The aim is to find the biaxial strain in the plane normal to [001] at which CdGa2Se4 (I-4) has an energy above the undeformed crystal of 1.4 meV/atom (tolerance 0.3 meV/atom). Calculations were run with PBEsol in the unnamed code. The available settings are limited to -3, -2.25, -1.5 and -0.75 %.

The search begins at -0.75 %, which yields 0.4 meV/atom.

The current value is too low, and the energy rises as the crystal is deformed further. The search therefore continued with -1.5 %, which produced 1.5 meV/atom. That lies close enough to 1.4 meV/atom, and the search stops after two runs.